Finding the share of In replaced by Al that gives In4As3P (Pm) a chosen band gap

The aim is to find the share of In replaced by Al at which In4As3P (Pm) has a band gap of 1.3 eV, to within 0.1 eV. Each trial setting is calculated with PBEsol using VASP. Runs are available at 0, 25, 50, 75 and 100 % and at no other settings.

The search opens with a run at 25 %, which gives 0.3 eV. That is below the target. To learn which way to go we need a second point, and at 0 % the result is 0.0 eV. Because the last step moved the result away from the target, we go the other way, to 50 %. The result is 0.9 eV. Drawing a straight line through the last two points puts the target near 72 %. We run the closest available setting, 75 %, and obtain 1.3 eV. The result is close enough to the target of 1.3 eV, and no further runs are needed.

Below is a summary of all runs described in this section, in the order in which they were carried out.

```
share replaced (%)  band gap (eV)
25                            0.3
0                             0.0
50                            0.9
75                            1.3
```